We screened 14 crystals of four elements for an effective electron mass of 0.404 mₑ, within 0.040 mₑ, by calculating one candidate at a time with rVV10 in VASP 6.6.1. Earlier calculations had provided the band gap for every candidate, as summarised in the following table.

```
candidate   structure  band gap (eV)
H4CSN2       P2_12_12            2.9
Al2In2BN5         R3m            0.6
LaTaPb2O6        Pmm2            1.7
TeH4CN2          Pnma            2.3
GaB3P2N2         Pmm2            0.6
Ge2BiSbTe5       P3m1            0.5
SrMoGeO6         P312            1.8
Cr2SiGeTe6         R3            0.3
SnPbSeS        Pmn2_1            0.4
AlB2AsN2           Cm            1.1
GeBiSb3S7        P3m1            0.4
ZnGeSn2O4      P4/nmm            0.8
SrCaTeS           R3m            1.4
HfGe3Sn2O9       P4mm            1.5
```

For crystals of four elements, earlier results indicated that the effective electron mass was mostly larger when the band gap was larger. The choice of candidates followed this trend.

For SnPbSeS, calculated first, the effective electron mass came out as 0.282 mₑ. This result was too low, so a crystal with a larger band gap was taken next: Al2In2BN5, with 0.6 eV, gave 0.159 mₑ. With Al2In2BN5, the result moved in the wrong direction, which indicated that the band gap was not all that counted. Further candidates were calculated. To raise the result, we selected SrCaTeS, whose band gap of 1.4 eV was larger, and obtained 0.394 mₑ. This crystal was accordingly the one sought, and no further candidates were examined after three runs.